I have 10 crystals that contain rhodium to choose from, and I want one with a basal-plane Drude plasma energy of 7.7 eV within 0.1 eV. I compute the basal-plane Drude plasma energy for one candidate at a time, with PBEsol in the unnamed plane-wave code.

Earlier calculations already provide the Fermi velocity of each candidate. I list these values here.

```
candidate         mean Fermi velocity (×10⁵ m/s)
AlCuRh2 (P4/mmm)                             2.8
CuRh2 (I4/mmm)                               3.2
TiAlCoRh (P4mm)                              2.7
NbRh (P4/mmm)                                6.2
Pt2RhIr (P3m1)                               3.5
PtRh (I4_1/amd)                              3.8
Ti2CuRh (P4/mmm)                             2.1
Cu2RhIr (P3m1)                               3.7
AlRhRuMo (P4mm)                              5.0
AlRhRuW (P4mm)                               5.3
```

Earlier results for crystals that contain rhodium indicate that the basal-plane Drude plasma energy tends to be higher when the Fermi velocity is higher, so I chose candidates with this in mind.

1. The first candidate is AlRhRuW, with a basal-plane Drude plasma energy of 6.2 eV.
2. The value is below the target. I therefore chose NbRh, with its higher Fermi velocity of 6.2 ×10⁵ m/s, and got 7.7 eV.

This crystal is the one that matches the target of 7.7 eV, so the search is complete.